### The thickness of a hydrogen-capped film with (11-20) faces that gives Ge (P6_3/mmc) a chosen ionisation energy

The question here is at which thickness of a hydrogen-capped film with (11-20) faces the ionisation energy of Ge (P6_3/mmc) reaches 4.7 eV, within 0.1 eV. It is answered with PBE calculations in GPAW 26.7.0. Calculations for this entry are available only at 4.1, 8.1, 12.2 and 16.2 Å.

The opening run is made at 12.2 Å and comes out at 4.4 eV. The result is below what is sought. To learn which way the setting should change, a second calculation is done at 16.2 Å, which gives 4.3 eV. Since the step led away from the target, the next setting, 4.1 Å, lies on the opposite side. It gives 5.4 eV. With the target bracketed by the runs at 4.1 Å and 12.2 Å, a setting in between, 8.1 Å, is chosen, and it yields 4.7 eV. With this the result falls inside the tolerance, so no further runs are needed.